## A target volume per atom among crystals of space group P-6m2 that contain molybdenum

For 12 crystals of space group P-6m2 that contain molybdenum, the volume per atom is calculated with SevenNet-0 in SevenNet 0.13.0, candidate by candidate, until one reaches 15.988 Å³ within 0.200 Å³. Already known for every candidate is the mean atomic mass, listed here:

```json
[
  {"candidate": "W4MoN5", "mean atomic mass (u)": 90.1},
  {"candidate": "MnMoCN", "mean atomic mass (u)": 44.2},
  {"candidate": "NbPt6Mo", "mean atomic mass (u)": 169.9},
  {"candidate": "VMoN2", "mean atomic mass (u)": 43.7},
  {"candidate": "NbCo6Mo", "mean atomic mass (u)": 67.8},
  {"candidate": "Co3Ru3WMo", "mean atomic mass (u)": 95.0},
  {"candidate": "W2MoC3", "mean atomic mass (u)": 83.3},
  {"candidate": "TaCo6Mo", "mean atomic mass (u)": 78.8},
  {"candidate": "Mo2SiC", "mean atomic mass (u)": 58.0},
  {"candidate": "HfNbMoC", "mean atomic mass (u)": 94.8},
  {"candidate": "TaRh6Mo", "mean atomic mass (u)": 111.8},
  {"candidate": "NbNi6Mo", "mean atomic mass (u)": 67.6}
]
```

The choice of candidate follows a trend from earlier results for crystals of space group P-6m2 that contain molybdenum: where the mean atomic mass is higher, the volume per atom is mostly larger as well.

First calculated is W4MoN5. Its volume per atom comes out as 10.395 Å³.

Too low. The next candidate, NbPt6Mo, has a higher mean atomic mass of 169.9 u and gives 15.854 Å³.

That is within the tolerance, which ends the search with this crystal.